### A target band gap among crystals of four elements

We look for a band gap of 3.06 eV, to within 0.10 eV, among 12 crystals of four elements, calculating the candidates one by one with MS2 in VASP 6.6.1. The following table summarises what earlier calculations tell us about the formation energy of each candidate.

| candidate | formation energy (eV/atom) |
|---|---|
| K3NaW2O6 (P-3) | -1.77 |
| Al2In2PN3 (Pmm2) | -0.49 |
| NaLaTi2O6 (I-42m) | -3.23 |
| KNdMgHg (F-43m) | 0.10 |
| HfTaWN3 (P3m1) | -0.83 |
| K2SrNb2O7 (I4/mmm) | -2.68 |
| ScAl2In2N5 (R3m) | -0.82 |
| BaCaZr2O6 (I-42m) | -3.46 |
| K4TaNb3S12 (R3m) | -1.00 |
| Al2BSb2As (P3m1) | -0.02 |
| KLiNb2O6 (R3) | -2.66 |
| Cd5HgTe3S3 (P3m1) | -0.38 |

To choose the next candidate, we rely on a trend seen in earlier results for crystals of four elements: a higher formation energy mostly comes with a smaller band gap. Starting with ScAl2In2N5, we get 1.22 eV. To bring the result up, we choose KLiNb2O6, whose formation energy is lower at -2.66 eV/atom. The calculation gives 3.02 eV. This crystal meets the target of 3.06 eV within the tolerance, which ends the search after two runs.